Using PBE in VASP 6.6.1, we look for the shear strain between [001] and [100] at which Ge2SiN4 (Imma) reaches a minimum direct gap of 2.304 eV, allowing a deviation of 0.020 eV. Before these calculations, the structures were relaxed with a different method, PBEsol. The calculations can only be run at the following settings: 0, +1.8, +3.6 and +5.4 %.

Our first run is at +5.4 %. It gives 2.101 eV. Since the first run, made at the end of the range, gave a value that was too low, every setting that could raise it lies on the same side. We take +3.6 % next and find 2.307 eV. This result is close enough to the target of 2.304 eV, and the search stops after two runs. Interpolating between the calculated points gives about +3.63 % as the setting for exactly 2.304 eV.